At what pressure does the band gap of CF4 (C2/c) reach 11.117 eV, to within 0.030 eV? This question is addressed here by calculations with r2SCAN+D4 in the unnamed code. The set of settings at which calculations were possible is limited to 0, 1, 2, 3 and 4 GPa.

The search begins at 0 GPa, where the value obtained is 10.488 eV. A value that is too low at an extreme setting leaves only one direction open. Accordingly, 1 GPa was examined next, and it gave 10.716 eV. A straight line through the last two results reaches the target at about 2.8 GPa. The nearest available setting is 3 GPa, which gives 11.004 eV. On a linear estimate from the last two points, the target should be reached at roughly 3.8 GPa. At 4 GPa, the nearest setting available, the calculation gives 11.114 eV. The result is therefore within the tolerance, and the search concludes.